# Pressure needed for a given volume per atom in TiSi2 (Cmcm)

At what pressure does the volume per atom of TiSi2 (Cmcm) come to 12.3 Å³, within a tolerance of 0.2 Å³? Calculations with PBE in the unnamed code are used to find out. For this question the available runs cover -2, -1, 0, 1.8, 4.2, 9, 18, 30, 45 and 60 GPa only.

A first calculation at 0 GPa returns 14.3 Å³. Given that pressure lowers the volume per atom, a result that is too high calls for a move toward 30 GPa. The run there gives 12.2 Å³.

This result lies within the tolerance, and the search ends. By interpolation, a setting of about 28.57 GPa would give exactly 12.3 Å³.